For ZrB2 (P6/mmm), the question is which share of Zr replaced by Al yields a bulk modulus of 190 GPa, within 3 GPa. The answer is sought through PBEsol calculations performed with VASP 6.6.1. Results can be obtained at 0, 33.3, 66.7 and 100 %. Intermediate or additional settings are not available.

A first calculation is made at 0 %, with the result 251 GPa.
An extreme setting was used for the first run, and the resulting value exceeded the target. The remaining settings all lie on one side of it. Of these, 66.7 % came next and gave 202 GPa.
The direction was correct, though the step was too small. At 100 %, further on, the value is 190 GPa.
With this result inside the tolerance, the search stops.